# Finding the pressure that gives V2MoS6 (P4_2/mnm) a chosen mean nearest-neighbour distance

The task is to find the pressure at which V2MoS6 (P4_2/mnm) has a mean nearest-neighbour distance of 2.2161 Å, within 0.0020 Å. The calculations use PBEsol in VASP. Runs are possible only at 0, 5, 10 and 15 GPa.

At 0 GPa, the first calculation gives 2.2593 Å. So far the value is too high. It is known that pressure usually brings the atoms closer together. This points to 5 GPa as the next setting. The result is 2.2420 Å. The result is still short of the target, though it moved the right way. The next run, at 15 GPa, gives 2.2161 Å. The result is close enough to the target. No further runs are needed.